### Finding the pressure that gives Ga2In2Te3Se (Fmm2) the wanted density

The aim here is to find the pressure at which Ga2In2Te3Se (Fmm2) has a density of 6.007 g/cm³, within 0.050 g/cm³. The calculations use MACE-MPA-0 in MACE 0.3.16. The available runs cover 0, 1.5, 3, 4.5 and 6 GPa, and nothing in between or beyond.

At 0 GPa, the first result is 5.651 g/cm³. So far the result is too low. We know that pressure raises the density, so the search moves to 3 GPa. That run gives 6.244 g/cm³.

The last two points, joined by a straight line, hit the target at about 1.8 GPa. At 1.5 GPa, the nearest setting on offer, the result is 5.973 g/cm³. It is within the tolerance, so the search is done after three runs.

Here are all the runs described above, in the order they were made.

| pressure (GPa) | density (g/cm³) |
|---|---|
| 0 | 5.651 |
| 3 | 6.244 |
| 1.5 | 5.973 |